Among 10 phosphorus-doped crystals that contain tellurium, the aim is to find a crystal with a maximum gap near the Fermi level of 0.73 eV, within 0.03 eV. Each candidate is calculated in turn, using r2SCAN+rVV10 in the unnamed plane-wave code. Each candidate's distance to the site's neighbours has been calculated before, and the table below summarizes these results.

| candidate | crystal structure | defect | mean distance to neighbours (Å) |
|---|---|---|---|
| W2Mo2Te5Se2S | Cm | P-doped, cell of 24 atoms | 2.403 |
| ZnTe | zinc blende | P-doped, cell of 32 atoms | 2.781 |
| GeSnBi4Te8 | C2/m | P-doped, cell of 28 atoms | 2.725 |
| PbTe | rock salt | P-doped, cell of 32 atoms | 3.124 |
| GeBi2Te4 | R-3m | P-doped, cell of 28 atoms | 2.720 |
| WMo2Te4Se2 | P3m1 | P-doped, cell of 63 atoms | 2.372 |
| Ge4SnTe4Se | R3m | P-doped, cell of 30 atoms | 2.480 |
| WMoTe2S2 | P-6m2 | P-doped, cell of 24 atoms | 2.453 |
| Ga2In2TeSe3 | Cm | P-doped, +1% biaxial strain in the (100) plane, cell of 32 atoms | 2.434 |
| Mo3TeSeS4 | Cm | P-doped, cell of 45 atoms | 2.408 |

For phosphorus-doped crystals that contain tellurium, a larger distance to the site's neighbours has mostly been found together with a larger maximum gap near the Fermi level in earlier results. The search uses this to decide which candidate to calculate next. For P-doped ZnTe, the first crystal calculated, the maximum gap near the Fermi level is 1.13 eV. Since the result lies above the target, a crystal with a smaller distance to the site's neighbours is taken next: P-doped WMoTe2S2, at 2.453 Å, which gives 0.23 eV. Drawing a straight line through the two most recent results places the target near a distance to the site's neighbours of 2.635 Å. The nearest remaining crystal is P-doped GeBi2Te4, at 2.720 Å, which yields 0.74 eV. This crystal is therefore the one the search was looking for, and the search ends after three runs.